We searched for the number of layers that gave MoSe2 (P6_3/mmc) an ionisation energy of 5.31 eV, within 0.02 eV. The calculations used optB88-vdW in Quantum ESPRESSO 7.5. The geometries came from an earlier relaxation with PBE+D3(BJ). The answer had to come from runs at 1, 2, 3 and 4 layers. Those were the only settings allowed.

A first run at 4 layers came out at 5.20 eV. The first run sat at the edge of the available settings, and its value came out too low. That left one side to search. 3 layers came next and gave 5.23 eV. Still short of the target, but in the right direction. We continued to 1 layer, which gave 5.56 eV. One result at 1 layer was on one side and one at 3 layers on the other. We ran at 2 layers, between them, and got 5.31 eV. This was within the tolerance. The search stopped.

The table shows each run in turn, from the first to the last.

| layers | ionisation energy (eV) |
|---|---|
| 4 | 5.20 |
| 3 | 5.23 |
| 1 | 5.56 |
| 2 | 5.31 |